Search over biaxial strain in the (001) plane for a target mean nearest-neighbour distance in LaYO3 (C2/m)

Calculations with SevenNet-0 in SevenNet were used to determine at which biaxial strain in the (001) plane the mean nearest-neighbour distance of LaYO3 (C2/m) comes to 2.306 Å, within 0.001 Å. Runs are available at -3, -2, -1 and 0 % and at no other settings, which means the setting in question can only be one of these.

Starting at 0 %, the calculation gives 2.317 Å. It is known that stretching a crystal usually moves its atoms apart. With the current value too high, this pointed the search toward −2 %, and the run there gave 2.306 Å. The result is within the tolerance of the target, which concludes the search.